The pressure at which the density of Y2GaInO6 (P-6m2) reaches 6.035 g/cm³, within 0.020 g/cm³, is sought by calculations with MACE-MPA-0 in MACE 0.3.16. The available settings are limited to 0, 4, 8, 12 and 16 GPa.

A first run is made at 0 GPa and gives 5.542 g/cm³. The value obtained so far is too low. Since pressure raises the density, 4 GPa was run next, and 5.679 g/cm³ was obtained. From a straight line through the two most recent results, the target is expected near 14.4 GPa. At 16 GPa, the closest available setting, 6.039 g/cm³ is obtained. This is within the tolerance, and the search ends after three runs.